Among 13 crystals that contain antimony, I searched for one with a band gap of 0.404 eV, within 0.030 eV. The calculations used MS2 in GPAW 26.7.0, one candidate per run. The crystal structures had been relaxed beforehand with rev-vdW-DF2, a different method from the one used here.

This table lists the known mean atomic mass of every candidate.

| candidate | structure | mean atomic mass (u) |
|---|---|---|
| AlB3SbN3 | Imm2 | 27.90 |
| AlGe2SbTe5 | P3m1 | 103.56 |
| GeBi2Sb2Te7 | P-3m1 | 135.61 |
| GeSnSb4Te8 | P2/m | 121.37 |
| BSb | P6_3/mmc | 66.28 |
| GaGe2SbTe5 | P3m1 | 108.30 |
| ScGe2SbS5 | P3m1 | 52.48 |
| AlGe2SbSe5 | P3m1 | 76.54 |
| SiPbSbAs | R3m | 107.99 |
| Ge2Sb2S5 | P-3m1 | 61.01 |
| NbSbBr | P-6m2 | 98.19 |
| CdGeSb2Te5 | P3m1 | 118.51 |
| ScGe2SbSe5 | P3m1 | 78.54 |

Earlier results for crystals that contain antimony show that those with a higher mean atomic mass mostly have a smaller band gap. I used that to choose among the candidates.

I started with BSb, which gives 0.000 eV.

This falls short. AlB3SbN3 has a lower mean atomic mass, 27.90 u, so I tried it next. It gives 0.817 eV.

A straight line through the last two results puts the target at a mean atomic mass of about 47.30 u. ScGe2SbS5 comes nearest among those left, at 52.48 u. It gives 0.810 eV.

Too high, so I picked Ge2Sb2S5, whose mean atomic mass is higher at 61.01 u. Its result is 0.433 eV.

So this is the crystal that meets 0.404 eV.